### Finding a crystal with a given surface energy among films that contain hafnium

The aim is to identify, among 8 films that contain hafnium, one with a surface energy of 1.155 J/m² (within 0.020 J/m²), calculating candidates one after another with SevenNet-0+D3(BJ) in SevenNet 0.13.0.

Each candidate's mean nearest-neighbour distance has been obtained in earlier calculations. The values are summarised in the following table.

| candidate | crystal structure | film | mean nearest-neighbour distance (Å) |
|---|---|---|---|
| ZrHfO4(010) | P2_1/c | 7.3 Å | 2.02 |
| CaHfO2F2(11-20) | R3m | 3.7 Å | 2.07 |
| HfSnO4(100) | Cmmm | 13.6 Å | 2.04 |
| HfGeO4(010) | Cmmm | 10.0 Å | 1.94 |
| HfTiO4(100) | C2/m | 5.0 Å | 1.95 |
| Sr2HfSnO6(100) | I4/m | 5.8 Å | 2.10 |
| HfO2(010) | P2_1/c | 7.8 Å | 2.01 |
| HfSiO4(110) | I4_1/amd | 9.4 Å | 1.72 |

In earlier results for films that contain hafnium, a larger mean nearest-neighbour distance usually came with a lower surface energy. Candidates were selected with this in mind.

1. To begin, CaHfO2F2(11-20) is taken, giving a surface energy of 0.870 J/m².
2. Below target. Next is HfO2(010), chosen for its smaller mean nearest-neighbour distance (2.01 Å), with the result 2.771 J/m².
3. Joining the last two results by a straight line gives an estimated mean nearest-neighbour distance of about 2.06 Å, and HfSnO4(100), with 2.04 Å, is the closest candidate left. Its result is 1.164 J/m².

This crystal is therefore the one sought, and the search ends here.